Using GPAW with LDA, net spin moment per atom is calculated candidate by candidate to find which of 11 crystals of space group P4/mmm that contain oxygen reaches 0.61 μB within 0.02 μB. Before the present calculations, each structure was relaxed with PBEsol.

As a starting point, the table below gives the density of states near the Fermi level of each candidate from earlier calculations.

```
candidate  DOS within 0.2 eV of the Fermi level (states/eV per atom)
Ba2NbVO6                                                         0.3
MgFeO2                                                           0.5
Ba2TaVO6                                                         0.3
Sr2VMnO6                                                         0.2
MnFePb2O6                                                        0.4
ZnFeO2                                                           0.5
La2AlFeO6                                                        0.3
SrZrFe2O6                                                        0.6
Ba2VSbO6                                                         0.3
Sr2MnFeO6                                                        0.4
CdFeO2                                                           0.6
```

Among crystals of space group P4/mmm that contain oxygen, a higher density of states near the Fermi level has mostly gone with a larger net spin moment per atom in earlier results. The choice of candidates follows this trend.

For MgFeO2, the first candidate, the calculated net spin moment per atom is 0.64 μB. Since the value is too high, MnFePb2O6 is tried next, having a lower density of states near the Fermi level of 0.4 states/eV per atom. It yields 0.60 μB. This identifies the crystal sought, which concludes the search.